Transverse speed of sound across crystals of space group Cmm2: a search for a target value

Which of 8 crystals of space group Cmm2 has a transverse speed of sound of 2.1 km/s, within 0.1 km/s? We calculate the transverse speed of sound candidate by candidate with PET-OMat-S in UPET 0.3.1.

The table below lists the mean nearest-neighbour distance of each candidate from earlier calculations.

| candidate | mean nearest-neighbour distance (Å) |
|---|---|
| ZrFe3Mo3Ge6 | 2.6089 |
| Nb3W4Mo | 2.7538 |
| MgCd3Se2S2 | 2.5519 |
| Zr2NbVO8 | 2.0355 |
| Hf2NbVO8 | 2.0321 |
| ZrFe3Mo3Sn6 | 2.7757 |
| ZrFe3Mo3Si6 | 2.5104 |
| Mg3Zn3Cd2Te8 | 2.7517 |

Among crystals of space group Cmm2, a larger mean nearest-neighbour distance has mostly gone together with a lower transverse speed of sound in earlier results, and the search makes use of this.

The first candidate is Mg3Zn3Cd2Te8, and its transverse speed of sound comes out as 1.8 km/s. To raise the result, we pick MgCd3Se2S2, whose mean nearest-neighbour distance is smaller at 2.5519 Å. The calculation gives 1.9 km/s. This is too low, so we take a crystal with a smaller mean nearest-neighbour distance next: ZrFe3Mo3Si6, whose mean nearest-neighbour distance is 2.5104 Å. It gives 3.8 km/s. We end the search after three runs with no crystal found. Applied to the values obtained, the rule that guides the search requires a mean nearest-neighbour distance between 2.5104 Å and 2.5519 Å. All untried candidates lie outside this window. The closest value is MgCd3Se2S2's, 1.9 km/s.